Hunting for a particular lattice thermal conductivity at 300 K among crystals of space group P-43m

The task is to find, among 15 crystals of space group P-43m, one with a lattice thermal conductivity at 300 K of 48 W/(m K), give or take 2 W/(m K). Candidates are calculated one by one with PET-OMAD-S in UPET.

For each candidate, the transverse speed of sound has already been calculated. Those values are as follows.

| candidate | transverse speed of sound (km/s) |
|---|---|
| ZnBe3Se4 | 3.1 |
| Zn3BeSe4 | 2.5 |
| Zn3CdS4 | 2.5 |
| Ga3InP4 | 3.0 |
| Al3BAs4 | 3.3 |
| Cd4Te3S | 1.5 |
| Zn3HgTe4 | 1.8 |
| TaCu3Se4 | 1.8 |
| Al3InP4 | 3.5 |
| Be4TeS3 | 4.0 |
| Cd4TeS3 | 1.7 |
| ScB3N4 | 6.1 |
| In4SbP3 | 2.3 |
| AlB3N4 | 8.1 |
| Cd4Se3S | 1.6 |

Looking at earlier results for crystals of space group P-43m, a higher transverse speed of sound generally comes with a higher lattice thermal conductivity at 300 K. This trend, limited to crystals of space group P-43m, shapes the search.

Beginning with In4SbP3, we obtain a lattice thermal conductivity at 300 K of 17 W/(m K).

Since the value is below the target, a crystal with a higher transverse speed of sound comes next. Be4TeS3, whose transverse speed of sound is 4.0 km/s, yields 47 W/(m K).

This crystal is the one the search set out to find.